### Finding the pressure at which WPCl (P-6m2) reached a chosen volume per atom

For WPCl (P-6m2), the pressure was varied to bring the volume per atom to 16.78 Å³, within 0.02 Å³. Each run was a PBE+D3(BJ) calculation in VASP. Runs were possible only at the settings 0, 0.5, 1 and 2 GPa, so the calculations were limited to these values.

I started at 0 GPa, which gave 16.92 Å³.

At this point the value was too high. From physics, pressure lowers the volume per atom. Following this, 0.5 GPa was run next and gave 16.79 Å³. As this was close enough to 16.78 Å³, the search was finished.